### Finding the number of layers that gives WS2 (R3m) a chosen band gap

I tried to determine the number of layers at which WS2 (R3m) reaches a band gap of 1.046 eV, allowing a deviation of 0.050 eV. All runs were done with LDA in FLEUR. For the geometry of each crystal I used structures relaxed earlier with PBE+D3(BJ). Only 1, 2, 3 and 4 layers could be used as settings in my runs.

For a starting point I chose 4 layers. This gave 0.946 eV. Since I had started at one end of the range and the result was too low, I could only move in one direction. I chose 3 layers next, and it gave 1.065 eV. The result is within the tolerance, which ended the search after two runs.